# Search over strain along [010] under uniaxial stress for a target volume per atom in TaNbO5 (P2_1/m)

The question was at which strain along [010] under uniaxial stress the volume per atom of TaNbO5 (P2_1/m) reaches 13.77 Å³, within 0.01 Å³. We answered it with PBEsol calculations in VASP. Runs were only possible at -3.6, -2.4, -1.2 and 0 %.

We started at 0 %, which gave 13.83 Å³. Because stretching a crystal usually gives it more volume and the last result was too high, the next setting followed directly: -1.2 %. Its run gave 13.77 Å³. It lay within the tolerance, and the search stopped there.